In this exercise, the share of Ba replaced by Sr is varied until the volume per atom of BaF2 (fluorite) equals 16.0 Å³ within 0.2 Å³. The values are calculated with PBEsol using VASP 6.6.1. Calculations are available only at the following settings: 0, 25, 50, 75 and 100 %.

The first run, at 25 %, gives 18.4 Å³. This is too high. With a single run the direction is not yet known, so a second run is made at 75 %. It gives 16.8 Å³. Since the last step moved toward the target without reaching it, we continue to 100 %, where the result is 16.0 Å³. The result is within the tolerance, so the target of 16.0 Å³ is met and no further runs are needed.

The runs described above are collected in the following table, in the order in which they were carried out.

| share replaced (%) | volume per atom (Å³) |
|---|---|
| 25 | 18.4 |
| 75 | 16.8 |
| 100 | 16.0 |